At which strain along [11-20] under uniaxial stress does the uniaxial stress of LuY2Ni3Sb3 (P3m1) reach -1.53 GPa, within 0.30 GPa? We answer this with calculations using PET-MAD-S 1.6+D3(BJ) in UPET. One practical point before we go on: calculations can be done only at -2, -1, +1 and +2 %.

At -2 %, the first calculation gives -3.15 GPa. So far the value is too low. Here some physics helps: more stretching needs more tensile stress. Following that, we try -1 % and get -1.58 GPa. This result is within the tolerance, and we are done after two runs.